Finding the pressure at which Li2InSn (Heusler) reaches a set volume per atom

For Li2InSn (Heusler), the volume per atom depends on the pressure. Runs with PBEsol in GPAW 26.7.0 find the pressure that gives 17.6 Å³, within 0.1 Å³. Runs are possible only at 0, 2, 4, 6 and 8 GPa.

First run at 0 GPa. Result: 19.1 Å³. The value so far is too high. Since pressure lowers the volume per atom, the next setting is 4 GPa. It gives 17.6 Å³. This is close enough. The search stops.